The question for MgO (rock salt) is at which share of Mg replaced by Ba its shear modulus reaches 64 GPa, within 5 GPa. We are answering it with LDA calculations in Quantum ESPRESSO. Only 0, 25, 75 and 100 % are open to us as settings for the runs.

First up is the run at 75 %, which gives 45 GPa. Since the value is too low and one run can't show the direction, we checked 25 % as well, which gives 65 GPa. With that inside the tolerance, we can stop. The search used two runs altogether.